The question addressed is which biaxial strain in the (0001) plane brings the density of Mg2SiSnO6 (R3) to 4.756 g/cm³, within 0.020 g/cm³. Answers are obtained from r2SCAN calculations carried out in the unnamed plane-wave code. Within this study, a crystal can be evaluated at -1.5, 0, +1.5 and +3 % only.

A first calculation is made at 0 % and returns 4.865 g/cm³.

So far the value is too high. It is known that stretching a crystal usually lowers its density. The search therefore moves to +1.5 %, and the result is 4.763 g/cm³. This value satisfies the tolerance, and the search therefore ends.